Among 10 crystals that contain molybdenum, I wanted one with a minimum direct gap of 1.23 eV, to within 0.04 eV. The minimum direct gap was calculated with PBE in FLEUR for one candidate at a time. Before these calculations, the structures had been relaxed with rev-vdW-DF2.

The table below lists the mean atomic mass of each candidate, which was already known.

| candidate | mean atomic mass (u) |
|---|---|
| MoTeSe (P6_3mc) | 100.8 |
| WMoTe4 (P-6m2) | 131.7 |
| MoTeSe (P-6m2) | 100.8 |
| Mo4Te2SeS5 (Cm) | 73.2 |
| WMoTe2Se2 (P-6m2) | 115.5 |
| Mo4Te7Se (P3m1) | 113.0 |
| WMoS4 (P-6m2) | 68.0 |
| MoS2 (P6_3/mmc) | 53.4 |
| MoTe2 (R3m) | 117.0 |
| MoSe2 (P6_3/mmc) | 84.6 |

In earlier results for crystals that contain molybdenum, the minimum direct gap is mostly smaller when the mean atomic mass is higher. This trend guides the choice.

First candidate: WMoS4, with 1.50 eV.

Above the target, so I went to a higher mean atomic mass. MoSe2 (84.6 u) gives 1.42 eV.

A straight line through the last two results puts the target at a mean atomic mass of about 124.0 u. The nearest candidate left is MoTe2 (117.0 u), and it gives 1.08 eV.

Since the result is below the target, I picked Mo4Te7Se, with a lower mean atomic mass of 113.0 u. Its result is 0.64 eV.

Mo4Te7Se did not follow the rule of thumb and moved away from the target, so mean atomic mass alone does not decide it. The search goes on. Since the result is below the target, I picked MoTeSe (P6_3mc), with a lower mean atomic mass of 100.8 u. Its result is 1.24 eV.

That matches the target of 1.23 eV within the tolerance, so this crystal is the one, found after five runs.